Biaxial strain in the (0001) plane and the density of CdTiO3 (R-3)

At which biaxial strain in the (0001) plane does the density of CdTiO3 (R-3) reach 5.812 g/cm³, within 0.010 g/cm³? Calculations with PBEsol in VASP answer this. We can compute results at -2, -1, 0, +1 and +2 %, and at no other setting.

At 0 %, the first run yields 5.873 g/cm³.

A value that is too high calls for a change of setting. Since stretching a crystal usually lowers its density, the change went toward +2 %. This gave 5.760 g/cm³.

The last two runs define a straight line. It meets the target near +1.1 %. The nearest setting we can use is +1 %, which gives 5.817 g/cm³.

This is within the tolerance, and the search ends.